We search 13 crystals that contain boron for a crystal with an effective hole mass of 0.88 mₑ, accepting deviations up to 0.03 mₑ. Each candidate is calculated separately with LDA in VASP.

The following table lists the minimum direct gap of each candidate, as known from earlier calculations.

| candidate | structure | minimum direct gap (eV) |
|---|---|---|
| AlGaBN3 | P3m1 | 3.6 |
| Al2InBAs4 | Pm | 0.5 |
| BN | zinc blende | 8.8 |
| BN | Fmm2 | 4.4 |
| B2CS | I-42d | 1.2 |
| B6P | R-3m | 2.5 |
| B4PN3 | P-6m2 | 0.3 |
| B3AsO6 | C2 | 5.0 |
| BP | wurtzite | 2.7 |
| BN | R3m | 4.6 |
| Al2BAsP2 | P3m1 | 0.6 |
| B3SbAsP | Imm2 | 0.5 |
| BAs | zinc blende | 3.3 |

In earlier results for crystals that contain boron, those with a larger minimum direct gap have mostly shown a larger effective hole mass too, and the selection of candidates relies on this.

The search starts with B3AsO6, whose effective hole mass is calculated to be 2.94 mₑ. Because the last result is too high, we move to B4PN3, whose minimum direct gap of 0.3 eV is smaller. The calculation yields 0.08 mₑ. The straight line through the last two results hits the target near 1.6 eV in minimum direct gap. Of the crystals left, B2CS is nearest, with 1.2 eV. It comes out at 0.34 mₑ. By a straight line through the last two results, the target lies near a minimum direct gap of 3.1 eV. BAs comes closest among the rest (3.3 eV) and gives 0.23 mₑ. The calculation for BAs does not follow the rule of thumb and leaves the value further from the target. The minimum direct gap is therefore not the sole factor, and the search continues. Since the result lies below the target, we turn to a crystal with a larger minimum direct gap, namely BN (R3m) at 4.6 eV. It gives 0.88 mₑ. The calculation for BN (R3m) gives 0.88 mₑ, which is within the tolerance, so the search is complete after five runs.